At which biaxial strain in the (001) plane does the band gap of LiIn2CuTe4 (I-4) come to 0.60 eV, within 0.01 eV? I settle this with PBEsol calculations in the unnamed plane-wave code. The set of settings I can compute is fixed to 0, +1, +2 and +3 %, and no other setting can be checked.

The first run, at 0 %, gives 0.64 eV. The first run, at the extreme end of the available settings, gave a result that was too high, so only the settings on one side of it remain. I continue with +2 %, which gives 0.54 eV. From a straight line through the last two results, I expect the target near +0.8 %. At +1 %, the nearest setting I can use, the result is 0.60 eV. The result lies within the tolerance. I end the search after three runs.

Below, the runs described in this protocol are given in the order in which I made them.

```
strain (%),band gap (eV)
0,0.64
2,0.54
1,0.60
```